Surface energy of Ti2CO (R-3m) as a function of thickness of a film with (11-20) faces

Ti2CO (R-3m): the thickness of a film with (11-20) faces that gives a surface energy of 2.829 J/m² within 0.006 J/m² is sought. Each run uses PBEsol in GPAW 26.7.0. The grid of settings is fixed at 4.5, 6, 7.5 and 9 Å, so every run has to use one of these.

At 4.5 Å the result is 2.954 J/m². Starting at an end of the range gave a value that was too high. That leaves settings on one side only. The next run uses 7.5 Å and gives 2.904 J/m².

The step went the right way but too little. At 9 Å the result is 2.830 J/m². The target is met within tolerance after three runs. No further runs.